# Setting the pressure to get the target band gap for Sr2ZrHfO6 (Amm2)

My goal was a band gap of 3.51 eV for Sr2ZrHfO6 (Amm2), within 0.01 eV, by adjusting the pressure. I did the calculations in SIESTA at the PBE level. Any run I do has to be at one of 0, 4, 8 and 12 GPa, as no other settings are possible.

I began with 0 GPa, which gave 3.48 eV.

The value from my first run was too low, and that run had used the last setting available in that direction. That left one side only, so I tried 4 GPa and got 3.51 eV.

Close enough to the target, so I stopped here.